# Finding the biaxial strain in the (001) plane that gives Ni2Pd2Si3Ge (Pm) a chosen volume per atom

For Ni2Pd2Si3Ge (Pm), which biaxial strain in the (001) plane gives a volume per atom of 13.897 Å³, to within 0.009 Å³? Calculations with PBE, run in GPAW, will tell us. Calculations can only be run at the following settings: -1.5, -1, -0.5 and 0 %.

A first run at 0 % yields 14.093 Å³. Our value is too high. It is known that stretching a crystal usually gives it more volume, so the search continues with -0.5 %. This gives 14.030 Å³. A straight line through the last two runs reaches the target at about -1.56 %. The nearest available setting is -1.5 %, which gives 13.903 Å³. This result is close enough to the target, so no further runs are needed.